Finding the biaxial strain in the (001) plane that gives TiN (rock salt) a chosen volume per atom

Goal: find the biaxial strain in the (001) plane at which the volume per atom of TiN (rock salt) equals 9.80 Å³ to within 0.02 Å³. Method: PBE calculations in Quantum ESPRESSO 7.5. Runs can be done at 0, +0.75, +1.5 and +2.25 %, and at no other setting.

Starting at 0 %, the calculation gives 9.58 Å³.
At this point the result is too low. It is known that stretching a crystal usually gives it more volume. Applying this, the next setting is +0.75 %, and the run gives 9.69 Å³.
A straight line through the last two runs reaches the target at about +1.50 %. The nearest available setting is +1.5 %, and it gives 9.80 Å³.
This lies within the tolerance around the target, and the search is complete after three runs.